Screening crystals of space group P-43m for a chosen value of maximum zone-centre phonon frequency without LO shift

We search 11 crystals of space group P-43m for a maximum zone-centre phonon frequency without LO shift of 331.26 cm⁻¹, within 20.00 cm⁻¹, calculating one candidate at a time with r2SCAN in VASP. Each candidate has already had its volume per atom calculated, and these earlier results are summarised below.

\begin{tabular}{lr}
\hline
candidate & volume per atom (Å³) \\
\hline
Ga4Sb3N & 23.6 \\
Ga4SbP3 & 22.2 \\
Si7Sn & 21.7 \\
ScIn3N4 & 15.4 \\
Ga3InAs4 & 24.1 \\
Ge5Sn3 & 27.2 \\
MgMn3Te4 & 32.8 \\
Si5C3 & 12.5 \\
Ga3InSb4 & 30.4 \\
Ga3InP4 & 21.5 \\
Si3Sn5 & 29.1 \\
\hline
\end{tabular}

Among crystals of space group P-43m, a larger volume per atom has mostly gone together with a lower maximum zone-centre phonon frequency without LO shift in earlier results. This trend, which we apply only within crystals of space group P-43m, guides our choice.

We start with Ge5Sn3 and obtain a maximum zone-centre phonon frequency without LO shift of 250.54 cm⁻¹. Since the result is below the target, we turn to a crystal with a smaller volume per atom, namely Ga3InAs4 (24.1 Å³). It gives 249.70 cm⁻¹. The result for Ga3InAs4 moved away from the target, against the rule of thumb, so the volume per atom is not all that counts. The search continues nonetheless. Since the result is below the target, we turn to a crystal with a smaller volume per atom, namely Ga3InP4 (21.5 Å³). It gives 368.29 cm⁻¹. A linear estimate based on the last two results gives a volume per atom of about 22.3 Å³, and Ga4SbP3, with 22.2 Å³, is closest among the remaining candidates. Its result is 342.20 cm⁻¹. We have therefore found the crystal in question and can stop here.